The volume per atom of NaPN2 (I-42d) should come to 10.649 Å³, within 0.009 Å³. The question is which biaxial strain in the (001) plane achieves this, and PET-OMAD-S calculations in UPET settle it. The calculations could be run only at -2.4, -1.6, -0.8 and 0 %.

A first run at 0 % returns 10.833 Å³. The result is too high. Basic physics says that stretching a crystal usually gives it more volume. This makes −0.8 % the sensible next setting. It returns 10.766 Å³. By a linear estimate, the target lies near −2.20 %. The next run uses the closest setting, −2.4 %. It returns 10.648 Å³. The value falls within the tolerance. With three runs, the search is complete.

The table below lists every run described above, in the order in which it was made.

```
strain (%)  volume per atom (Å³)
0                         10.833
−0.8                      10.766
−2.4                      10.648
```